# Locating a target surface energy among films with (11-20) faces that contain gold

One at a time, candidates from 9 films with (11-20) faces that contain gold are calculated with EAM in LAMMPS 22 Jul 2025 until one shows a surface energy of 1.122 J/m², within 0.020 J/m². From earlier calculations, the mean nearest-neighbour distances of the candidates are as follows.

```
candidate,crystal structure,film,mean nearest-neighbour distance (Å)
AgAu2(11-20),P-3m1,7.2 Å,2.747
Cu3Au(11-20),R-3m,6.7 Å,2.520
Cu2Au(11-20),CdI2 type,6.8 Å,2.523
Ag3Au(11-20),R-3m,5.7 Å,2.761
AuPt(11-20),WC type,7.0 Å,2.662
Ag6Au(11-20),R-3,3.8 Å,2.733
AgAu2Pd(11-20),P-6m2,8.7 Å,2.721
AuPd(11-20),R-3m,7.1 Å,2.701
AgAu(11-20),WC type,7.2 Å,2.747
```

Previous results for films with (11-20) faces that contain gold show mean nearest-neighbour distance and surface energy mostly moving in opposite directions, those with a larger mean nearest-neighbour distance having a lower surface energy. This guides the selection. For AuPd(11-20), the first candidate, the calculated surface energy is 1.433 J/m². The result is too high. The next candidate therefore has a larger mean nearest-neighbour distance: Ag3Au(11-20), at 2.761 Å, which gives 1.091 J/m². This is too low, so a crystal with a smaller mean nearest-neighbour distance comes next: AgAu2(11-20), with a mean nearest-neighbour distance of 2.747 Å. It gives 1.117 J/m². With this result the search is complete after three runs, and this crystal is the one sought.